Here 12 crystals that contain gallium are searched for a formation energy of −0.56 eV/atom, within 0.06 eV/atom, with one candidate at a time calculated by LDA in SIESTA 5.4.2.

The table below summarises the mean nearest-neighbour distance of the candidates, known from earlier calculations.

| candidate | structure | mean nearest-neighbour distance (Å) |
|---|---|---|
| Ga2SbP | R3m | 2.43 |
| AlGaIn2Sb2As2 | Cm | 2.55 |
| Ga2PN | Ima2 | 2.06 |
| YAl2GaN4 | Cm | 1.93 |
| GaIn6P7 | R3 | 2.47 |
| GaCuSeS | Cc | 2.29 |
| ScAl2GaO6 | R3 | 1.88 |
| GaAuAsP | R3m | 2.37 |
| AlGa2InP4 | Cm | 2.37 |
| Al3Ga2AsP4 | R3m | 2.36 |
| Ga4AsPN2 | Imm2 | 2.10 |
| GaInTe2 | P3m1 | 2.66 |

Since earlier results for crystals that contain gallium show a larger mean nearest-neighbour distance mostly going with a higher formation energy, the candidates are chosen accordingly.

To begin with, AlGa2InP4 is calculated and yields −0.37 eV/atom. Since the result is too high, the next candidate has a smaller mean nearest-neighbour distance. This is GaCuSeS, at 2.29 Å, and it gives −0.57 eV/atom. Since this is within the tolerance of the target value, this crystal is the one that was looked for, found after two runs.